## Search over biaxial strain in the (100) plane for a target volume per atom of Fe4Ni (C2/m)

This search looked for the biaxial strain in the (100) plane that brought the volume per atom of Fe4Ni (C2/m) to 11.40 Å³, within 0.02 Å³, using PBE calculations in the unnamed code. The calculations could be set up only at the following settings: -1.5, 0, +1.5 and +3 %.

The first run, at 0 %, gave 11.60 Å³. The value so far was too high. Since stretching a crystal usually gives it more volume, the next run used -1.5 %, which gave 11.40 Å³. The result matched the target of 11.40 Å³ within the tolerance, and no further runs were made.